One at a time, 12 crystals of two elements are calculated with LDA in VASP 6.6.1 until one shows a density of 15.3 g/cm³, within 0.4 g/cm³. For every candidate the mean atomic mass is already known, as listed below.

```
candidate   structure  mean atomic mass (u)
CO2             I-42d                 14.67
AgAu           P4/mmm                152.42
BeAu            P2_13                102.99
ScPt        CsCl type                120.02
La2O3           P-62m                 65.16
GeSe              R3m                 75.80
LuN         rock salt                 94.49
Ni3Ge      Cu3Au type                 62.18
Ti3S2             R32                 41.54
Al2Cu          I4/mmm                 39.17
YAu              Cmcm                142.94
SrMg3          I4/mmm                 40.13
```

Earlier results for crystals of two elements show that those with a higher mean atomic mass mostly have a higher density, which guides the choice among these candidates. First comes Ni3Ge, with a density of 9.7 g/cm³. That is too low, so a crystal with a higher mean atomic mass comes next: ScPt, whose mean atomic mass is 120.02 u. It gives 11.8 g/cm³. With the result below the target, AgAu is chosen for its higher mean atomic mass of 152.42 u. It gives 15.5 g/cm³. Since this is within the tolerance of the target value, this crystal is the one that was looked for, found after three runs.